Here the question is which of 11 crystals with the cubic Laves structure gives a Debye temperature of 363 K. A deviation of 8 K is allowed. The Debye temperature is calculated candidate by candidate, using PET-OMat-S in UPET.

Earlier calculations give the volume per atom of each candidate. The table lists them.

| candidate | volume per atom (Å³) |
|---|---|
| CaPt2 | 19.1 |
| ScFe2 | 14.0 |
| YPt2 | 18.9 |
| SrAl2 | 23.7 |
| SrPd2 | 20.8 |
| CaNi2 | 15.4 |
| NbMo2 | 17.3 |
| NbRu2 | 15.7 |
| NbCo2 | 12.6 |
| NaPt2 | 18.1 |
| HfFe2 | 14.0 |

Earlier results for crystals with the cubic Laves structure show a trend. Those with a larger volume per atom mostly have a lower Debye temperature. This guides the choice.

The first candidate is NbCo2. Its Debye temperature comes out at 494 K. The result is above the target. A crystal with a larger volume per atom is needed. NbMo2 has a volume per atom of 17.3 Å³, and it gives 254 K. The last two results define a straight line. That line meets the target at a volume per atom near 15.2 Å³. So CaNi2 is next, at 15.4 Å³. It yields 366 K. The search ends here. This crystal is the one sought.